### Adjustment of the band gap of TaNbAl2O8 (Cm) by biaxial strain in the (001) plane

This entry records the search for the biaxial strain in the (001) plane at which the band gap of TaNbAl2O8 (Cm) reaches 3.63 eV, within 0.01 eV. Each run is a PBE calculation performed in VASP 6.6.1. Calculations are available only at the following settings: -1.5, -0.75, 0, +0.75 and +1.5 %.

At 0 %, the initial calculation yields 3.65 eV.

This is above the target. Since a single run does not show which direction to take, a second run is made at +0.75 %. It gives 3.63 eV.

The result is within the tolerance, so no further run is needed. In total, two runs were made.